The aim was to find the biaxial strain in the (0001) plane at which the band gap of Al3InN4 (P3m1) reached 2.254 eV, within 0.008 eV. This was answered with TASK calculations in GPAW 26.7.0. The structures used here came from an earlier relaxation with PBEsol. Only the settings -1.5, -1, -0.5 and 0 % were available for the runs.

The run at 0 % came first and gave 2.361 eV.

With the first run already at the end of the available settings and its result too high, only one side was left to search. The run at -1 % followed and gave 2.253 eV.

At -1 %, with 2.253 eV, the target was met after two runs.

Interpolating between the runs gave about -0.991 % for exactly 2.254 eV.